### Crystals of space group P-6m2 screened for a target longitudinal speed of sound

The task is to find, among 9 crystals of space group P-6m2, one whose longitudinal speed of sound equals 12.0 km/s within 0.1 km/s. Calculations with r2SCAN in the unnamed plane-wave code are done one candidate at a time.

We already know the mean atomic mass of all candidates. It is listed below.

```
candidate   mean atomic mass (u)
HfNb2VN4                      59
ZrNb3N4                       53
Mo2AsP                        74
SiC                           20
Nb3MoN4                       54
CuIr3                        160
TiGa2Ag                       74
RbSr2AsBr2                    83
Al3Cd                         48
```

Earlier results suggest a rule that holds for crystals of space group P-6m2. Where the mean atomic mass is higher, the longitudinal speed of sound is mostly lower. We follow this rule in choosing candidates.

The first candidate is CuIr3. Its longitudinal speed of sound comes out as 5.0 km/s.

The result lies below the target. We therefore turn to a crystal with a lower mean atomic mass: Nb3MoN4, at 54 u. Its value is 8.4 km/s.

Too low. We move to a lower mean atomic mass and select SiC, with 20 u. There the value is 11.9 km/s.

This crystal meets the requirement, and the search ends.